This section identifies a crystal among 14 films that contain antimony whose ionisation energy equals 4.914 eV within 0.100 eV. Each candidate is calculated in turn with PBEsol in the unnamed plane-wave code. We list the mean nearest-neighbour distance of all candidates, taken from earlier calculations, in the table below.

| candidate | crystal structure | film | mean nearest-neighbour distance (Å) |
|---|---|---|---|
| MgSb2O6(100) | P4_2/mnm | 7.0 Å | 1.954 |
| Ga5SbAs4(010) | Cm | 4.1 Å | 2.420 |
| K2BiSbTe4(010) | C2/m | 4.5 Å | 2.972 |
| CuSbS2(100) | Pnma | 12.0 Å | 2.327 |
| In4CdSb4S(11-20) | R3m | 6.8 Å | 2.714 |
| PaSb2(100) | P4/nmm | 8.6 Å | 3.013 |
| GaIn4Sb5(11-20) | R3m | 9.1 Å | 2.762 |
| Al4Sb3As(11-20) | R3m | 4.3 Å | 2.538 |
| Sr2MgSb2(100) | Cmc2_1 | 4.7 Å | 2.942 |
| GaIn2Sb3(11-20) | P3m1 | 6.8 Å | 2.735 |
| SrZn2Sb2(11-20) | P-3m1 | 4.5 Å | 2.750 |
| Li4CuAuSb2(11-20) | R3m | 6.8 Å | 2.602 |
| LiSbO3(11-20) | R-3 | 10.4 Å | 1.964 |
| AlGaIn3Sb5(11-20) | R3m | 4.5 Å | 2.698 |

The choice of candidates follows a trend seen in earlier results for films that contain antimony. In these, a larger mean nearest-neighbour distance usually comes with a lower ionisation energy.

1. GaIn4Sb5(11-20) comes first, with a calculated ionisation energy of 4.590 eV.
2. A smaller mean nearest-neighbour distance should raise the result, so we calculate AlGaIn3Sb5(11-20), with 2.698 Å, and find 4.892 eV.

AlGaIn3Sb5(11-20) meets the target with 4.892 eV, after two runs.